The goal is to find the biaxial strain in the (10-10) plane that brings the electronic permittivity of SiC (P3m1) to 7.289, with a tolerance of 0.010. Each run is a PBEsol calculation in VASP 6.6.1. The available runs cover -2.4, -1.2, 0, +1.2 and +2.4 %, and no other settings.

Our first run is at 0 %. The result is 7.160. That is too low. One run does not show which way to go, so the second run is at +1.2 %. It gives 7.221. The linear estimate from the last two runs is about +2.5 %. Of the available settings, +2.4 % is nearest. It gives 7.296. This is within the tolerance, so the search ends here.